Using PBE in VASP 6.6.1, candidates from 16 crystals of space group P4mm are calculated in turn to find an elastic constant C12 of 147.2 GPa, within 7.0 GPa. Earlier calculations give the volume per atom of every candidate:

| candidate | volume per atom (Å³) |
|---|---|
| Ca2ZrTiO6 | 13.71 |
| Hf2Sn2PI | 22.74 |
| CsRbClF | 35.65 |
| Cs2Mg2BiSb | 38.70 |
| NbCr2MoN2 | 10.96 |
| Rb2Na2PBr | 33.95 |
| BaCd2AsP | 30.69 |
| Hf2CdAg | 20.86 |
| Sr2HfTiO6 | 13.35 |
| Pb2BrClF2 | 22.34 |
| Rb2Mg2BiSb | 35.88 |
| Hf3TiCN3 | 11.47 |
| BaMg2AsP | 29.46 |
| Cs2Rb2BrCl3 | 35.91 |
| Hf3TiC2N2 | 11.68 |
| K2Mg2BiSb | 33.53 |

In crystals of space group P4mm, volume per atom is a useful guide, since earlier results mostly pair a larger volume per atom with a lower elastic constant C12. The first candidate is BaMg2AsP. Its elastic constant C12 comes out as 10.4 GPa. That is below the target, so the next candidate should have a smaller volume per atom: NbCr2MoN2, whose volume per atom is 10.96 Å³. It gives 264.8 GPa. A straight line through the last two results puts the target at a volume per atom of about 19.51 Å³. Of those left, Hf2CdAg comes nearest (20.86 Å³) and gives 43.7 GPa. The last two results give a linear estimate of about 16.23 Å³ for the volume per atom. Among the remaining crystals Ca2ZrTiO6 is closest, at 13.71 Å³. It gives 58.5 GPa. To raise the result, the next crystal has a smaller volume per atom: Hf3TiCN3, at 11.47 Å³. Its calculation gives 182.0 GPa. Following a straight line through the last two results, a volume per atom of about 12.10 Å³ should fit. Hf3TiC2N2, with 11.68 Å³, is the nearest remaining and gives 146.1 GPa. That matches the target of 147.2 GPa within the tolerance. Search done after six runs.